A search among crystals of space group P-6m2 that contain fluorine for a given density

A density of 8.844 g/cm³, within 0.100 g/cm³, is sought among 10 crystals of space group P-6m2 that contain fluorine, calculating the candidates one by one with PET-MAD-S 1.6 in UPET. Each candidate's mean atomic mass, known beforehand, is given below.

| candidate | mean atomic mass (u) |
|---|---|
| HfGaP2F | 65.8 |
| HfGaN2F | 59.0 |
| Mg2MoAs2F | 52.2 |
| Mg2MoN2F | 31.9 |
| Ba2Hf2P3F3 | 78.2 |
| Hg2AsF | 123.8 |
| CdCuPF | 56.5 |
| Sc2Cl3F3 | 31.7 |
| HfGaAs2F | 83.4 |
| ScHfN2F | 54.1 |

Earlier results for crystals of space group P-6m2 that contain fluorine show that those with a higher mean atomic mass mostly have a higher density. The choice of candidate follows this rule.

The first candidate is Sc2Cl3F3, with a density of 3.304 g/cm³.

The result is too low, which points to a higher mean atomic mass. The next candidate is therefore Hg2AsF, with a mean atomic mass of 123.8 u, and it gives 8.793 g/cm³.

With this value inside the tolerance, the search is complete after two runs.